The question is at which pressure the maximum zone-centre phonon frequency without LO shift of Li2HfF6 (P-31m) reaches 615 cm⁻¹, within 3 cm⁻¹. This can be answered with calculations using r2SCAN in the unnamed code. Of all the settings one might want, only 0, 3, 6 and 9 GPa can actually be computed.

I started at 0 GPa, which gives 591 cm⁻¹.

The first run used a setting at one end of the range, and its value came out too low. That leaves only the settings on one side, so the next run uses 3 GPa. It gives 606 cm⁻¹.

From a straight line through the two most recent results, the target should be at about 4.8 GPa. The run at 6 GPa, as close as possible to that, gives 621 cm⁻¹.

The search ends without a match. Settings 3 GPa and 6 GPa are neighbours, and their results bracket 615 cm⁻¹, yet both fall outside the tolerance. Of the two, 6 GPa comes closest at 621 cm⁻¹. Interpolating linearly between them puts the target at roughly 4.8 GPa.

Here are all the runs described above, in the order they were made:

```
pressure (GPa)  max. phonon at Γ, no LO shift (cm⁻¹)
0                                                591
3                                                606
6                                                621
```